# Selecting one of the point defects in crystals that contain antimony by its change in volume per atom

Goal: among 11 point defects in crystals that contain antimony, find one with a change in volume per atom of −0.56 % within 0.10 %. The change in volume per atom is computed with PBE+D3 in CP2K 2026.2 for one candidate after another. I collected the distance to the site's neighbours of the candidates from earlier calculations in the following table.

\begin{tabular}{lrrr}
\hline
candidate & crystal structure & defect & mean distance to neighbours (Å) \\
\hline
Sb2S3 & R-3m & As-doped, −0.5\% biaxial strain in the (0001) plane, cell of 35 atoms & 2.859 \\
AlInSbAs & R3m & Se-doped, cell of 28 atoms & 2.731 \\
BiSbTe2Se & P2/m & 12.5\% I & 3.246 \\
AlGa2Sb2As & Imm2 & Si-doped, cell of 30 atoms & 2.417 \\
Al2In2Sb2AsP & Pmm2 & 12.5\% Sn & 2.781 \\
Bi2Sb2Se3S3 & Pm & 16.7\% P & 2.699 \\
AlGa3In2SbAs5 & Cm & Ge-doped, cell of 36 atoms & 2.573 \\
GaSbTeSe2 & R3m & Pb-doped, cell of 35 atoms & 3.050 \\
Al2GaIn3Sb3As3 & Cm & 16.7\% Ge & 2.623 \\
GaIn2Sb3 & Imm2 & Sn-doped, cell of 30 atoms & 2.881 \\
AlGa3Sb2As2 & P-4m2 & 16.7\% Zn & 2.492 \\
\hline
\end{tabular}

Earlier results for point defects in crystals that contain antimony show that those with a larger distance to the site's neighbours mostly have a larger change in volume per atom. I used this to guide the choice. For BiSbTe2Se with 12.5% I, the first candidate, I get 1.83 %. Above the target, so next comes Sn-doped GaIn2Sb3, whose distance to the site's neighbours is smaller at 2.881 Å. It gives 2.00 %. The rule of thumb fails for Sn-doped GaIn2Sb3, whose result is further from the target. I note that distance to the site's neighbours is not decisive and go on. Since the result is above the target, I picked a crystal with a smaller distance to the site's neighbours: Si-doped AlGa2Sb2As, at 2.417 Å. It gives −1.99 %. A straight line through the last two results puts the target at a distance to the site's neighbours of about 2.583 Å. Of the remaining candidates, Ge-doped AlGa3In2SbAs5 comes nearest (2.573 Å), and it gives −0.64 %. The result meets the target value −0.56 %, so this is the crystal I was looking for.